**How to tune the density of GaBSbP (P3m1) through the biaxial strain in the (10-10) plane**

Here we search for the biaxial strain in the (10-10) plane that gives GaBSbP (P3m1) a density of 5.330 g/cm³, to within 0.010 g/cm³. The calculations are done with LDA, using VASP. Only the following settings are open to us for calculations: -1.6, -0.8, 0, +0.8 and +1.6 %. Any answer must come from one of these.

As a starting point we choose 0 %, and the calculation gives 5.202 g/cm³.
The value so far is too low. We know that stretching a crystal usually lowers its density, so the next setting should lie on the side this points to. We try −1.6 %, which gives 5.336 g/cm³.
This is close enough to the target of 5.330 g/cm³, so the search ends after two runs.